Which of 10 crystals of the Cu3Au type has a maximum atomic spin moment of 0.6 μB, within 0.1 μB? We calculated the maximum atomic spin moment with LDA (VWN) in FLEUR, one candidate at a time. The crystal structures had previously been relaxed with PBEsol. Earlier calculations provide the density of states near the Fermi level for all candidates, as summarised below.

```json
[
  {"candidate": "MnAl3", "DOS within 0.2 eV of the Fermi level (states/eV per atom)": 0.57},
  {"candidate": "GaFe3", "DOS within 0.2 eV of the Fermi level (states/eV per atom)": 0.60},
  {"candidate": "Ni3Pt", "DOS within 0.2 eV of the Fermi level (states/eV per atom)": 1.73},
  {"candidate": "Mn3Pt", "DOS within 0.2 eV of the Fermi level (states/eV per atom)": 1.42},
  {"candidate": "Fe3Si", "DOS within 0.2 eV of the Fermi level (states/eV per atom)": 1.15},
  {"candidate": "NiPt3", "DOS within 0.2 eV of the Fermi level (states/eV per atom)": 1.61},
  {"candidate": "MnPt3", "DOS within 0.2 eV of the Fermi level (states/eV per atom)": 0.87},
  {"candidate": "CoPt3", "DOS within 0.2 eV of the Fermi level (states/eV per atom)": 1.38},
  {"candidate": "Fe3Pt", "DOS within 0.2 eV of the Fermi level (states/eV per atom)": 1.39},
  {"candidate": "MnZn3", "DOS within 0.2 eV of the Fermi level (states/eV per atom)": 0.56}
]
```

Among crystals of the Cu3Au type, a higher density of states near the Fermi level has mostly been found together with a smaller maximum atomic spin moment in earlier results, and the selection of candidates was guided accordingly.

1. The search started with MnZn3, whose maximum atomic spin moment comes out as 2.3 μB.
2. As the result exceeds the target, we turned to a crystal with a higher density of states near the Fermi level, namely CoPt3 (1.38 states/eV per atom), which yields 1.9 μB.
3. With the value above the target, the search moved to Ni3Pt, a crystal with a higher density of states near the Fermi level (1.73 states/eV per atom), which gives 0.6 μB.

As this value matches the target within the tolerance, the search ends with this crystal, after three runs in total.